### Which biaxial strain in the (001) plane gives AlAg (Pm) the volume per atom I want

Goal: a volume per atom of 16.461 Å³ for AlAg (Pm), within 0.030 Å³, by adjusting the biaxial strain in the (001) plane. Calculations: PBEsol, VASP. The only settings available for runs are -1.5, 0, +1.5 and +3 %.

At +3 % the result is 16.660 Å³.
The result so far is too high. Since stretching a crystal usually gives it more volume, I moved to +1.5 %, which gives 16.459 Å³.
That is close enough to 16.461 Å³, so I ended the search here.
Interpolated between runs, 16.461 Å³ falls at roughly +1.51 %.